The pressure at which Pt (fcc) reaches a desired Fermi velocity

To find where the Fermi velocity of Pt (fcc) comes to 4.22 ×10⁵ m/s, within 0.01 ×10⁵ m/s, we vary the pressure and calculate each setting with LDA+SOC in Elk. All calculations start from crystal structures that r2SCAN has already relaxed. Each candidate setting must come from this list: 0, 5, 10 and 15 GPa.

The search opens at 0 GPa with a result of 3.93 ×10⁵ m/s.

No setting lies past the first one, and that first run gives a value that is too low. The search therefore turns to the remaining side and tries 10 GPa, which produces 4.12 ×10⁵ m/s.

Fitting a straight line to the last two runs, we expect the target at about 15.3 GPa. The run at 15 GPa, the nearest setting, returns 4.21 ×10⁵ m/s.

The value falls inside the tolerance around the target, which ends the search after three runs.